The pressure that gives ZnSiN2 (P3m1) a chosen minimum direct gap

At which pressure does the minimum direct gap of ZnSiN2 (P3m1) reach 1.229 eV? A deviation of 0.010 eV is allowed. The runs use LDA in CP2K 2026.2. The settings at which a calculation may be performed are restricted to 0, 3, 6 and 9 GPa.

The first run is at 3 GPa. It gives 1.322 eV. This is too high. One run does not show which way to go. So the second run is at 6 GPa. It gives 1.406 eV. Draw a straight line through the last two results. It meets the target near -0.3 GPa. The closest setting is 0 GPa, which gives 1.234 eV. The result 1.234 eV at 0 GPa is close enough to 1.229 eV. It took three runs to get there.

The table below lists every run. The runs appear in the order in which they were made.

```
pressure (GPa),minimum direct gap (eV)
3,1.322
6,1.406
0,1.234
```